We have 11 films that contain copper and want the one whose surface energy is 1.618 J/m², give or take 0.040 J/m². Using EAM in LAMMPS, we compute the surface energy candidate by candidate. Earlier calculations give us the mean nearest-neighbour distance of every candidate, listed below.

```
candidate,crystal structure,film,mean nearest-neighbour distance (Å)
Al4CuPt(101),P4/mmm,6.7 Å,2.5575
AlCu5(001),P2/m,6.3 Å,2.5474
Co9Cu(010),Amm2,12.5 Å,2.4815
FeCu4(10-11),R-3m,8.8 Å,2.4976
CoCu3(110),Pmmm,6.1 Å,2.5042
Cu3Pt(100),P2/m,4.2 Å,2.3894
TiCu2Mo(100),Pmn2_1,8.8 Å,2.6058
Cu3Pt2(10-11),R-3m,4.6 Å,2.4831
Cu3Au2(001),C2/m,16.7 Å,2.5680
CuAu(100),Pmmn,5.6 Å,2.5315
NiCu(001),C2/m,8.5 Å,2.4858
```

Among films that contain copper, a larger mean nearest-neighbour distance mostly goes with a lower surface energy, according to earlier results. That helps us pick the next candidate. First up is TiCu2Mo(100), with a surface energy of 1.353 J/m². Below the target, so we choose Cu3Au2(001), whose mean nearest-neighbour distance of 2.5680 Å is smaller, and obtain 1.495 J/m². A straight line through the last two results puts the target at a mean nearest-neighbour distance of about 2.5353 Å. Of those left, CuAu(100) comes nearest (2.5315 Å), and it gives 1.633 J/m². That is within the tolerance, so the search is over.